### Tuning the lattice parameter c of CsPbBr3 (Pnma) by share of Cs replaced by Tl

We search for the share of Cs replaced by Tl that brings the lattice parameter c of CsPbBr3 (Pnma) to 16.85 Å, with a tolerance of 0.04 Å. Each run uses PBE in VASP 6.6.1. The choice of settings is limited to 0, 25, 50 and 75 %.

The search begins at 0 %, with a result of 17.18 Å.
The first result, taken at an end of the range, was too high. This leaves only one direction open. Running with 25 % gives 16.97 Å.
The linear estimate from the last two runs is about 39 %. We use the closest setting, 50 %, and get 16.83 Å.
The deviation from the target of 16.85 Å is within the tolerance, so no further runs are needed.